The question addressed here is which of 8 sheets that contain iodine reaches an ionisation energy of 6.64 eV, allowing a deviation of 0.02 eV. Candidates were calculated singly with r2SCAN+rVV10 in VASP. All calculations start from structures relaxed with r2SCAN+D3(BJ). Earlier calculations provide the band gap for every candidate, as given in the following table.

```json
[
  {"candidate": "MgZnI4", "form": "2 layers", "band gap (eV)": 2.4},
  {"candidate": "SnPbI6", "form": "2 layers", "band gap (eV)": 1.1},
  {"candidate": "PbI2", "form": "single layer", "band gap (eV)": 2.9},
  {"candidate": "LaIO", "form": "2 layers", "band gap (eV)": 3.8},
  {"candidate": "InTeI", "form": "2 layers", "band gap (eV)": 1.5},
  {"candidate": "ThTe2I2", "form": "2 layers", "band gap (eV)": 1.4},
  {"candidate": "ZrIN", "form": "2 layers", "band gap (eV)": 1.7},
  {"candidate": "SbAsI6", "form": "single layer", "band gap (eV)": 2.3}
]
```

Among sheets that contain iodine, a larger band gap has in earlier results mostly gone together with a higher ionisation energy, and the search makes use of this. The search begins with SnPbI6, which gives 6.40 eV. To raise the result, a candidate with a larger band gap is needed. ZrIN, at 1.7 eV, gives 6.15 eV. Contrary to the rule of thumb, the result for ZrIN moved away from the target, so the band gap is evidently not the only factor. The search continues. To raise the result, a candidate with a larger band gap is needed. PbI2, at 2.9 eV, gives 6.65 eV. Since the value is within the tolerance, this crystal is identified as the one sought, and no further candidates need to be examined.